From 8 sheets that contain sulfur, a crystal with an effective electron mass of 0.94 mₑ, within 0.01 mₑ, was sought. Each candidate was calculated individually with r2SCAN+rVV10 in VASP 6.6.1. Structural relaxation had been carried out beforehand with PBE+D3(BJ), and those structures were used without change. Values of the band gap from earlier calculations are given for all candidates in the table that follows.

| candidate | form | band gap (eV) |
|---|---|---|
| MoSeS | single layer | 1.783 |
| WS2 | single layer | 2.062 |
| Ga2InSe2S | single layer | 2.326 |
| PtSnSe3S | 2 layers | 0.905 |
| MoS2 | single layer | 1.904 |
| GaInS2 | single layer | 2.442 |
| Hf2SnS6 | 2 layers | 1.332 |
| Hf2SeS3 | single layer | 1.155 |

Among sheets that contain sulfur, earlier results showed that the effective electron mass was mostly smaller where the band gap was larger, and candidates were chosen accordingly. The first candidate was WS2, for which the effective electron mass came out as 0.31 mₑ. As the last result was too low, the search moved to a smaller band gap and took Hf2SeS3 (1.155 eV), giving 0.41 mₑ. The result was too low, so a crystal with a smaller band gap was chosen next: PtSnSe3S, with a band gap of 0.905 eV. It gave 0.94 mₑ. This matched the target of 0.94 mₑ within the tolerance, so this crystal was the one being looked for.